At which strain along [001] under uniaxial stress does the transverse strain of VCo2NiSi2 (P2_1/m) come to -0.202 %, within 0.040 %? I tried to answer this with PBEsol calculations in VASP. The settings available to me were limited to -1, -0.5, +0.5 and +1 %.

At -1 %, the result is 0.391 %.

So far the value was too high. It is well established that a crystal that is stretched in one direction usually shrinks across it, so the next setting to try was +0.5 %, and it gave -0.191 %. This is within the tolerance, so the search is over.